# Tuning the density of SnPbTeSe (P4/mmm) by strain along [110] under uniaxial stress

At what strain along [110] under uniaxial stress is the density of SnPbTeSe (P4/mmm) equal to 7.461 g/cm³, within 0.010 g/cm³? We answer with PBEsol runs in GPAW 26.7.0. The search is restricted to -1, 0, +1 and +2 %, since no other settings can be run.

Start at +2 %: the result is 7.260 g/cm³. So far the result is too low, and stretching a crystal usually lowers its density. This points to 0 %, which gives 7.392 g/cm³. By a straight line through the last two runs, the target lies at about -1.0 %. Running -1 %, the closest available, yields 7.461 g/cm³. The result meets the target 7.461 g/cm³ within the tolerance, so no further run is needed.